This search varies the pressure for VB2 (P6/mmm). The target is a lattice parameter a of 2.9688 Å, give or take 0.0020 Å. The calculations use PBEsol in Quantum ESPRESSO 7.5. Runs are possible only at 0, 5, 10 and 15 GPa.

At 0 GPa, the first run yields 2.9815 Å.
The value so far is too high. We know that pressure usually shortens the lattice parameters. This points to 5 GPa as the next setting. It gives 2.9675 Å.
This falls within the tolerance of the target value, 2.9688 Å. The search ends after two runs.
Interpolated, the point where the value equals 2.9688 Å lies near 4.54 GPa.